**Adjusting biaxial strain in the (110) plane to obtain a given in-plane stress for YInF6 (P4/mmm)**

Aim: the biaxial strain in the (110) plane that brings the in-plane stress of YInF6 (P4/mmm) to 1.940 GPa, within 0.200 GPa. Method: r2SCAN in the unnamed plane-wave code. My calculations are restricted to the settings -1.5, -0.75, +0.75 and +1.5 %, so I cannot evaluate any value in between.

I begin with a run at +0.75 % and obtain 0.982 GPa. The last run left the value too low. Given that more stretching needs more tensile stress, the next setting should be +1.5 %. With it I get 1.899 GPa. With this the target is met, and I close the search after two runs.